This section seeks, among 11 crystals of space group Amm2, one whose band gap is 1.8 eV within 0.1 eV. Each candidate is calculated in turn with PBE+D3(BJ) in CP2K. Structural relaxation had already been done with PBEsol, and the calculations use those structures.

Listed below is the mean atomic mass of each candidate, which is already known.

```
candidate     mean atomic mass (u)
Al11Ga                          31
Mg3CdH6F2                       19
Na2LiS3                         25
MgZnO2                          30
Ba5NaCaLiN2                     78
Ba2NaCa4LiN2                    49
NaLi2S3                         22
NaLiB2F8                        17
MgCd3O4                         53
BaNaCa5LiN2                     40
Li4TeSeO8                       26
```

Within crystals of space group Amm2, earlier results show that the band gap is mostly smaller where the mean atomic mass is higher. This tendency guides the selection.

The first candidate is Ba2NaCa4LiN2, with a band gap of 0.0 eV. Since the value is too low, a crystal with a lower mean atomic mass is chosen next. This is BaNaCa5LiN2, with 40 u, and it gives 0.0 eV. The result is too low, so the next candidate should have a lower mean atomic mass: Li4TeSeO8, at 26 u, which gives 2.7 eV. From a straight line through the last two points, a mean atomic mass of about 31 u should meet the target. The nearest candidate left is Al11Ga, at 31 u, giving 0.0 eV. A straight line through the last two results puts the target at a mean atomic mass of about 28 u. Of the candidates left, MgZnO2 comes nearest at 30 u, and it gives 1.8 eV. Since the result is close enough to the target of 1.8 eV, this is the crystal sought, found after five runs.